## Finding the right pressure for a chosen change in volume per atom in AlB3N4 (Pmm2)

The goal is a change in volume per atom of −9.10 % for AlB3N4 (Pmm2), give or take 0.30 %. The question is what pressure gets there. We use PBE+D3(BJ) calculations in Quantum ESPRESSO 7.5 to find out. Runs were possible at a fixed set of settings only. These were 1, 2, 3 and 4 GPa.

We start at 2 GPa. The result is −5.56 %. The result is above the target. We need a second point to learn the direction. At 3 GPa, we get −7.50 %.

A straight line through the last two runs hits the target at about 3.8 GPa. The nearest available setting is 4 GPa. It gives −9.13 %. That meets the target of −9.10 %, so the search is over.

Here are all the runs from this search, in the order they were carried out.

| pressure (GPa) | change in volume (%) |
|---|---|
| 2 | −5.56 |
| 3 | −7.50 |
| 4 | −9.13 |